Searching over the biaxial strain in the (100) plane for a wanted volume per atom of Fe5Ni2Pt3 (P4/mmm)

Here we search for the biaxial strain in the (100) plane that gives Fe5Ni2Pt3 (P4/mmm) a volume per atom of 12.629 Å³, to within 0.020 Å³. The calculations are done with SevenNet-0, using SevenNet. The settings available to us are limited to -4.5, -3, -1.5 and 0 %, so the search has to stay within these values.

The first run, at 0 %, gives 12.868 Å³.

At this point the result is too high. Here a basic fact helps us: stretching a crystal usually gives it more volume. Following it, we choose -1.5 % for the next run and obtain 12.725 Å³.

If we draw a straight line through the last two results, it meets the target at roughly -2.5 %. We take the closest available setting, -3 %, and get 12.629 Å³.

This is close enough to the target of 12.629 Å³, so the search ends after three runs.